Which of 10 films that contain silicon has an ionisation energy of 8.552 eV, to within 0.100 eV? We calculate the ionisation energy for one candidate at a time, using PBE in CP2K 2026.2. Earlier calculations give the band gap for every candidate, as shown here.

| candidate | crystal structure | film | band gap (eV) |
|---|---|---|---|
| Si2Sn(100) | C2/m | 18.5 Å, H-capped | 0.535 |
| SiGeO4(110) | C222_1 | 5.1 Å | 4.033 |
| Si2Ge2SbN3O2(100) | – | 10 Å, Sb at the surface | 1.028 |
| SiGe2Sn3(11-20) | P3m1 | 4.3 Å, H-capped | 1.599 |
| K2Si2Pb2O7(10-10) | P-3 | 14.9 Å | 3.111 |
| MgSiN2(100) | Pna2_1 | 10.6 Å | 2.106 |
| Si3Pb2C5(100) | C2 | 3.7 Å | 0.382 |
| Si3GeC4(010) | Cm | 7.1 Å | 0.331 |
| LaTaSi2O8(100) | I-4m2 | 10.4 Å | 2.857 |
| LaNbSi2O8(100) | I-4m2 | 3.5 Å | 1.127 |

Earlier results for films that contain silicon show that those with a larger band gap mostly have a higher ionisation energy. We use this to guide our choice. The search starts with Si3Pb2C5(100), for which we obtain 4.058 eV. Since the value is too low, we look for a larger band gap. SiGeO4(110) has 4.033 eV, and its result is 8.512 eV. This lies within the tolerance, so we have found our crystal after two runs.